Candidate by candidate, PET-MAD-S 1.6 calculations in UPET test 9 crystals of four elements for an estimated Vickers hardness within 0.20 GPa of 11.46 GPa.

The table below shows the bulk modulus of every candidate, taken from earlier calculations.

| candidate | bulk modulus (GPa) |
|---|---|
| AlInBP3 (Cm) | 91.8 |
| Al3B2Sb3As2 (R3m) | 68.5 |
| InBAsP (Pmm2) | 90.1 |
| In5SbAs3P (Cm) | 54.5 |
| Al7GaP4N4 (P1) | 128.5 |
| Al3GaIn2P6 (Cm) | 75.2 |
| Al2GaSbAs2 (P3m1) | 59.8 |
| AlIn2SbP2 (I-4m2) | 61.3 |
| GaIn3As2N2 (Pmm2) | 89.8 |

Earlier results for crystals of four elements show that those with a higher bulk modulus mostly have a higher estimated Vickers hardness as well. This trend guides the choice of candidates.

We begin with Al3GaIn2P6, which gives 6.07 GPa.

The result falls short. The next candidate, Al7GaP4N4, has a higher bulk modulus of 128.5 GPa and yields 11.54 GPa.

The result meets the target of 11.46 GPa, so this crystal is the answer.